The task is to find, among 10 crystals that contain chlorine, a crystal with a minimum direct gap of 1.829 eV give or take 0.200 eV. We work through the candidates one by one, using r2SCAN in VASP 6.6.1.

Here are the values of formation energy for the candidates, known from earlier calculations.

| candidate | structure | formation energy (eV/atom) |
|---|---|---|
| CaMgNCl | I-4m2 | -1.3388 |
| KCdCClO3 | P-6m2 | -1.6540 |
| InCdS2Cl | P2/m | -0.7511 |
| RbK2SbCl6 | Fm-3m | -1.6505 |
| K3PCl6 | Fm-3m | -1.5070 |
| KClF4 | I4/mcm | -1.5650 |
| Li3ScCl4F2 | I4/mmm | -2.5796 |
| CsKNaYCl6 | F-43m | -2.4164 |
| CsInCl2 | Cmcm | -1.5443 |
| BaCl2 | Pnma | -2.9318 |

For crystals that contain chlorine, earlier results point to an opposite trend: a higher formation energy mostly means a smaller minimum direct gap. That trend guides our choice.

Our first calculation is for Li3ScCl4F2, with a result of 4.846 eV. The result is above the target. We therefore move to a higher formation energy and try CaMgNCl (-1.3388 eV/atom), which gives 1.954 eV. So this crystal is the one we were searching for, and we can stop here.